**Finding the pressure that gives ScAlN2 (R3m) a chosen density**

For ScAlN2 (R3m), we look for the pressure at which the density equals 3.375 g/cm³ within 0.020 g/cm³. Each run uses PET-OMat-S in UPET 0.3.1. We can run the calculation only at 0, 4, 8 and 16 GPa.

We start the search at 0 GPa, which gives 3.279 g/cm³. The value so far is too low. Since pressure raises the density, the next run moves to 8 GPa, which gives 3.439 g/cm³.

The last two runs, joined by a straight line, point to roughly 4.8 GPa. We choose 4 GPa, the nearest available setting, and find 3.362 g/cm³. The value falls within the tolerance, which concludes the search.